Screening crystals of space group Cm that contain phosphorus for a target formation energy

Which of 11 crystals of space group Cm that contain phosphorus has a formation energy of -0.4972 eV/atom, to within 0.0300 eV/atom? To answer this, candidates are calculated one after another with r2SCAN+D3(BJ), using the unnamed code.

The table below records the volume per atom of the candidates, taken from earlier calculations.

| candidate | volume per atom (Å³) |
|---|---|
| GaBP2 | 15.3 |
| Ga4AsP3 | 20.6 |
| GaInAsP | 23.8 |
| AlGaIn4P6 | 23.5 |
| Nb2As3P | 17.4 |
| Al4AsP3 | 20.8 |
| As3PTe6 | 27.9 |
| In4AsP3 | 26.1 |
| AsPN2F4 | 14.1 |
| AsP3Te6 | 27.0 |
| AlGa2In3P6 | 22.6 |

Among crystals of space group Cm that contain phosphorus, earlier results indicate that a larger volume per atom mostly goes with a higher formation energy. The selection of candidates is guided accordingly.

1. The first candidate is GaInAsP, whose formation energy comes out as -0.3739 eV/atom.
2. As the value is too high, the search moved to a smaller volume per atom, taking AlGaIn4P6 (23.5 Å³). The outcome was -0.4300 eV/atom.
3. Since the value exceeds the target, the next candidate was chosen with a smaller volume per atom. This is AlGa2In3P6, at 22.6 Å³, and the result was -0.4451 eV/atom.
4. A linear estimate from the last two results suggests a volume per atom of roughly 19.5 Å³. The closest remaining candidate is Ga4AsP3, with 20.6 Å³, whose calculation yielded -0.4991 eV/atom.

The result matches the target of -0.4972 eV/atom, so this is the crystal that was looked for.